We search 9 crystals of the Cu3Au type for an elastic constant C11 of 159.07 GPa, within 8.00 GPa, calculating one candidate after another with LDA in CP2K 2026.2. Earlier calculations give the volume per atom of each candidate. The table below lists them.

```
candidate	volume per atom (Å³)
LaPb3	28.10
Ni3Si	10.07
Mn3Ge	11.23
La3Pb	30.85
CaSn3	25.06
Ti3Hg	16.47
YIn3	22.97
YGa3	18.09
YAl3	18.20
```

Among crystals of the Cu3Au type, a larger volume per atom has mostly gone with a lower elastic constant C11 in earlier results. That guides which candidate we try.

Starting with La3Pb, we get 70.19 GPa. Too low, which points to a smaller volume per atom. CaSn3, at 25.06 Å³, gives 77.27 GPa. Since that is too low, we choose YAl3, with a smaller volume per atom of 18.20 Å³, and obtain 175.25 GPa. Above the target, so a larger volume per atom is next: YIn3 with 22.97 Å³. Result: 111.30 GPa. So here is where the search ends. Going by the results so far and the rule we searched with, the crystal we want should have a volume per atom between 18.20 Å³ and 22.97 Å³. None of the untried candidates falls in that window. The closest we got was YAl3, at 175.25 GPa.